The target is a mean nearest-neighbour distance of 2.7342 Å for AuPd5Sn2 (Amm2), within 0.0020 Å. To find the pressure that gives it, runs with PBEsol in GPAW 26.7.0 were made. Calculations can only be run at 0, 4, 8 and 12 GPa.

The first run, at 4 GPa, gives 2.7667 Å. It is known that pressure usually brings the atoms closer together. As the current value is too high, the next setting is 8 GPa, and it gives 2.7503 Å. The last two runs, joined by a straight line, point to about 11.9 GPa. Taking the nearest setting, 12 GPa, gives 2.7354 Å. The target of 2.7342 Å is met within the tolerance, and no further runs are needed.